To find which of 9 crystals of space group P3m1 comes within 0.080 g/cm³ of a density of 6.373 g/cm³, I ran MACE-MPA-0 in MACE for one candidate at a time.

Below is the mean atomic mass of each candidate, which is already known.

```
candidate   mean atomic mass (u)
Mg3ZnS4                    33.32
AlGaTlP3                   65.67
HgCdTe2                   142.05
Zn6TeSe3S2                 68.41
HfTa3Al2C2                 99.92
NdYO3                      56.23
NbGeSnC                    74.06
InAgSe2                    95.16
YScInN3                    48.45
```

In earlier results for crystals of space group P3m1, the density was mostly higher where the mean atomic mass was higher. I took this as the guide for the search.

I started with AlGaTlP3. Its density comes out as 4.762 g/cm³. That is too low, so the next candidate has a higher mean atomic mass: InAgSe2, at 95.16 u. It gives 5.395 g/cm³. A straight line through the last two results puts the target at a mean atomic mass of about 140.72 u. Of those left, HgCdTe2 comes nearest (142.05 u), and it gives 6.395 g/cm³. This crystal is the one being sought, so the search ends after three runs.